**Strain along [001] under uniaxial stress needed for a chosen mean nearest-neighbour distance in Al4Ga4P3N5 (Pm)**

This entry tracks a search for the strain along [001] under uniaxial stress that brings the mean nearest-neighbour distance of Al4Ga4P3N5 (Pm) to 2.009 Å, within 0.001 Å, using MACE-MPA-0 calculations in MACE. Bear in mind that we can only look at -2.25, -1.5, -0.75 and 0 %, since those are the settings for which runs can be done here.

At 0 %, the starting point, the result is 2.016 Å.

The value so far is too high. Since stretching a crystal usually moves its atoms apart, the next setting to try is -1.5 %, which gives 2.009 Å. That is close enough to the target of 2.009 Å, and the search ends.